At which biaxial strain in its plane does the minimum direct gap of WTeSe (single layer) reach 1.261 eV, within 0.010 eV? Calculations with PBE in VASP answer this. At settings other than 0, +0.8, +1.6 and +2.4 %, no runs can be done.

At 0 %, the first run gives 1.349 eV. Starting from an extreme setting gave a value that was too high. That leaves settings on one side only, and +0.8 % comes next, with a result of 1.258 eV.

The target of 1.261 eV is met within the tolerance, and the search is complete after two runs. For exactly 1.261 eV, interpolation gives about +0.774 %.